We ask at which biaxial strain in the (001) plane the density of Li2BiAsF12 (P-1) reaches 3.902 g/cm³, within 0.009 g/cm³, and answer with SevenNet-l3i5 calculations in SevenNet. Runs are available at -0.8, 0, +0.8 and +1.6 % and at no other setting.

The first run, at 0 %, gives 3.930 g/cm³. It is known that stretching a crystal usually lowers its density. As the present result is too high, the search continues with +1.6 % and finds 3.843 g/cm³.

From the last two runs, a linear estimate puts the target at about +0.51 %. The run at +0.8 %, the nearest available setting, returns 3.886 g/cm³. Settings 0 % and +0.8 % are neighbours, and their results enclose the target of 3.902 g/cm³. Neither result lies within the tolerance, so the search stops without a match. The nearest result belongs to +0.8 % (3.886 g/cm³), and a straight line between the two reaches 3.902 g/cm³ at roughly +0.51 %.